Problem: for LiBSe2 (Cm), which pressure brings the lattice parameter a to 6.6769 Å within 0.0600 Å? Each trial is a PBEsol calculation in GPAW 26.7.0. The search is restricted to 0, 5, 10, 15 and 20 GPa, since no other settings can be run.

A first run at 0 GPa yields 7.7175 Å. So far the result is too high, and pressure usually shortens the lattice parameters. This points to 10 GPa, which gives 6.8587 Å. Still short of the target in the right direction, we move further to 15 GPa. It yields 6.6726 Å. The result meets the target 6.6769 Å within the tolerance, so no further run is needed. Exactly 6.6769 Å would lie at about 14.88 GPa, by interpolation between the runs.